This part of the work searches over biaxial strain in the (0001) plane for GaAlN2 (P3m1) until its band gap matches 2.65 eV to within 0.01 eV, using PBE calculations in Quantum ESPRESSO. For now, the set of settings we can run is limited to -0.5, 0, +0.5 and +1 %.

The first run, at 0 %, gives 2.71 eV. That is too high, and one run doesn't tell us which way to go, so we tried +0.5 % next. It gives 2.68 eV.

A straight line through the last two runs reaches the target at about +1.00 %. The nearest setting we can use is +1 %, which gives 2.64 eV. This meets the target of 2.65 eV within the tolerance, and the search is finished.